Which of 10 crystals of four elements has a transverse speed of sound of 3.10 km/s, within 0.10 km/s? To answer this, the transverse speed of sound is calculated for one candidate at a time with PET-MAD-S 1.6 in UPET 0.3.1. For each candidate, the mean nearest-neighbour distance is known from earlier calculations and is given here.

```
candidate,mean nearest-neighbour distance (Å)
CdHg2SnTe4 (Pmmm),3.06
YScAl4N6 (Pm),1.98
Zn2Hg2SeS3 (P3m1),2.44
Zn4CdSeS4 (Cm),2.36
Sn2Pb2SeS3 (P4/mmm),2.97
LaYB4C4 (P4/m),1.78
Cd5HgTe4Se2 (P3m1),2.75
Si3Ge2SnN8 (Pm),1.78
Bi2Sb2Te3Se3 (Cm),2.88
TiWSiC (R3m),2.24
```

Among crystals of four elements, a larger mean nearest-neighbour distance has mostly gone with a lower transverse speed of sound in earlier results. The choice of candidate follows this.

Calculation begins with Zn2Hg2SeS3, which gives 1.79 km/s. A smaller mean nearest-neighbour distance is needed after this low result, and YScAl4N6, at 1.98 Å, is calculated next, giving 4.73 km/s. The last two results, on a straight line, point to a mean nearest-neighbour distance near 2.24 Å. Among the candidates not yet calculated, TiWSiC (2.24 Å) lies nearest and gives 3.31 km/s. According to a linear estimate from the last two results, the target corresponds to a mean nearest-neighbour distance of about 2.28 Å. The nearest remaining candidate is Zn4CdSeS4, at 2.36 Å, which yields 2.50 km/s. The search ended without a match. Based on the results gathered and the rule that guided the search, the wanted crystal was expected to have a mean nearest-neighbour distance between 2.24 Å and 2.36 Å, yet none of the untried candidates fell within that range. The closest result was that of TiWSiC, at 3.31 km/s.